## Crystals of space group P6_3/mmc: crystal with a given density

We seek, among 11 crystals of space group P6_3/mmc, one whose density is 5.44 g/cm³ within 0.20 g/cm³, calculating the density of one candidate at a time with PBEsol in SIESTA 5.4.2. The table gives the known mean atomic mass of each candidate.

```
candidate,mean atomic mass (u)
Li2MgPb,61
ZnWN2,69
VP,41
MgWN2,59
TiN,31
YTaN2,74
MoN,55
Mg3Al,25
NiMoP2,54
KTaO2,63
Zr2TeC,81
```

Trend for crystals of space group P6_3/mmc from earlier results: higher mean atomic mass, mostly higher density. The candidates are chosen accordingly.

Starting with Li2MgPb, the density comes out as 4.50 g/cm³. Too low, so a crystal with a higher mean atomic mass is next: ZnWN2, with mean atomic mass 69 u. It gives 11.73 g/cm³. A straight line through the last two results puts the target at a mean atomic mass of about 62 u. Nearest among those left: KTaO2 (63 u), which gives 8.46 g/cm³. No crystal found. The mean atomic mass sought lies between 61 u and 63 u, as follows from the results so far and the rule guiding the search. None of the remaining untried candidates has a mean atomic mass there. Closest value: 4.50 g/cm³, for Li2MgPb.